Crystals of space group R3: looking for a given formation energy

Using PBEsol in VASP, we calculate the formation energy of candidates from a set of 12 crystals of space group R3, one at a time, until one lies within 0.08 eV/atom of -0.54 eV/atom. We start from the mean nearest-neighbour distance of each candidate, which earlier calculations provide. The table shows the values.

| candidate | mean nearest-neighbour distance (Å) |
|---|---|
| Nb3AlPtW3 | 2.5850 |
| Ru4Si3Pb | 2.4434 |
| ZnCdGePbO6 | 1.9886 |
| CaMgSiCO6 | 1.5844 |
| MnCdCu2Cl6 | 2.2918 |
| Cd6TeSe5 | 2.6500 |
| Mg2Ge2N3Cl3 | 2.0979 |
| VZn2BO6 | 1.6451 |
| Y2AlGa3In2O12 | 2.0178 |
| ScAl2InSe6 | 2.5749 |
| Zr3Hf3C2N2 | 2.2519 |
| LiAuIr2O6 | 1.9788 |

For crystals of space group R3, earlier results suggest that the mean nearest-neighbour distance and the formation energy rise together: a larger mean nearest-neighbour distance mostly means a higher formation energy. The choice of candidate follows this rule.

The first candidate is Mg2Ge2N3Cl3, and its formation energy comes out as -0.73 eV/atom. The value is below the target, so we go to a larger mean nearest-neighbour distance. Zr3Hf3C2N2, with 2.2519 Å, gives -1.16 eV/atom. The result for Zr3Hf3C2N2 breaks the rule of thumb, a reminder that the mean nearest-neighbour distance is not the only factor. The search continues. To bring the result up, we choose ScAl2InSe6, whose mean nearest-neighbour distance of 2.5749 Å is larger. Its result is -0.91 eV/atom. That is too low, so we move to a crystal with a larger mean nearest-neighbour distance: Cd6TeSe5, at 2.6500 Å. It gives -0.52 eV/atom. This is the one we were looking for, found after four runs.